Which biaxial strain in the (001) plane yields a density of states near the Fermi level of 0.10 states/eV per atom (within 0.01 states/eV per atom) for SiGeC (Imm2)? We answer with PBEsol calculations in VASP 6.6.1. Runs are possible at -2, -1, 0, +1 and +2 %, and at no other setting.

A first run at +1 % returns 0.07 states/eV per atom. This falls short of the target, and one point cannot tell the direction. A second run at 0 % gives 0.11 states/eV per atom. With this run the target 0.10 states/eV per atom is met within the tolerance. The search is complete after two runs.